## Setting the Debye temperature of VFeSb (half-Heusler) by adjustment of the share of Sb replaced by Bi

At what share of Sb replaced by Bi does the Debye temperature of VFeSb (half-Heusler) come to 334 K, within a tolerance of 8 K? This is settled by calculations at the PBEsol level in the unnamed plane-wave code. Calculations are, however, available only at 0, 25, 50, 75 and 100 %, so the answer must be drawn from these settings alone.

The calculation at 50 % returns 290 K. The result lies below the target, but one run cannot indicate the direction to move. A second run at 100 % gives 220 K.

On a linear estimate, the target should be met at approximately 19 %. The closest setting on offer is 25 %, and there the result is 334 K. This agrees with the target of 334 K to within the tolerance, and the search ends after three runs.